We screen 13 crystals that contain oxygen for a density of 5.2 g/cm³, with a tolerance of 0.1 g/cm³. Each calculation uses PET-OMat-S in UPET and treats a single candidate.

The mean atomic mass is already known for every candidate, as listed below.

```
candidate	structure	mean atomic mass (u)
CoCuGe2O6	R3	36.4
Hf2TiO6	C222	55.6
Hf2MoGeO8	Pmm2	54.5
TiO	Pm-3m	31.9
LiNbO3	Amm2	29.6
BaCaNb2O6	P4/mmm	45.9
ZrHfV2O8	P422	41.6
Lu2YScO6	R32	58.0
Li2FeCo3O8	R3m	26.8
Mg4CdO5	I-4m2	29.0
TiNbV2O8	Pmmm	30.9
BaSc2ZrO6	P4/mmm	41.4
HfTi2SnO8	P2	43.4
```

The choice of candidates follows a trend in earlier results for crystals that contain oxygen. There, a higher mean atomic mass mostly comes with a higher density.

1. BaCaNb2O6 is calculated first. The result is 5.5 g/cm³.
2. The value lies above the target, so we move to a lower mean atomic mass. HfTi2SnO8 has 43.4 u and gives 5.5 g/cm³.
3. This exceeds the target. The next candidate has a lower mean atomic mass. We choose BaSc2ZrO6, with 41.4 u, which yields 5.2 g/cm³.

It matches 5.2 g/cm³ within the tolerance. The search ends after three runs.